Using PBEsol in GPAW, we look for the pressure at which ZrO2 (P4_2/nmc) has a minimum optical phonon frequency of 118.48 cm⁻¹, give or take 1.00 cm⁻¹. The available settings are 0, 2.5, 5 and 7.5 GPa. Calculations at any other setting cannot be requested.

The search begins with a run at 5 GPa, which gives 142.73 cm⁻¹. The result lies above the target. A second run at 7.5 GPa is needed to find the direction, and it gives 146.90 cm⁻¹. Moving that way made things worse, so the next run is at 2.5 GPa, on the opposite side. It yields 134.43 cm⁻¹. That step helped but did not reach the target. A run further on, at 0 GPa, gives 117.97 cm⁻¹. With that, the target is reached within the tolerance and the workflow stops.